To find out which biaxial strain in the (001) plane gives MgTaNbO6 (P4_2nm) a minimum direct gap of 2.430 eV, within 0.007 eV, we carry out a series of PBEsol calculations in GPAW. Calculations are available only at the following settings: 0, +0.75, +1.5 and +2.25 %.

At 0 %, the first run gives 2.547 eV. Starting at the limit of the range, the first run gave too high a value. The remaining settings all lie on one side of it. Of these, +0.75 % comes next. Its run gives 2.495 eV.

From a linear estimate based on the last two runs, the target should be reached near +1.69 %. The closest setting we can use is +1.5 %, and it yields 2.450 eV. We are closer but not there yet, so the next run goes further, to +2.25 %. It yields 2.414 eV. The search ends without a match. The target of 2.430 eV lies between the results for +1.5 % and +2.25 %, two neighbouring settings, yet neither is close enough. Of the two, +2.25 % comes nearest, with 2.414 eV. Interpolating linearly between them places the target at roughly +1.92 %.